Calculations with PBEsol in the unnamed code are used to find the biaxial strain in the (001) plane at which SiO2 (rutile) has a volume per atom of 8.09 Å³, within 0.02 Å³. Calculations can be carried out at -2, -1, 0, +1 and +2 % and at no other settings.

A value of 7.85 Å³ results from the initial run at 0 %. The value obtained so far is too low. Since stretching a crystal usually gives it more volume, +1 % was run next, and 7.97 Å³ was obtained. From a straight line through the two most recent results, the target is expected near +2.0 %. At +2 %, the closest available setting, 8.09 Å³ is obtained. With this, 8.09 Å³ is reached within the tolerance, and no further setting is tried.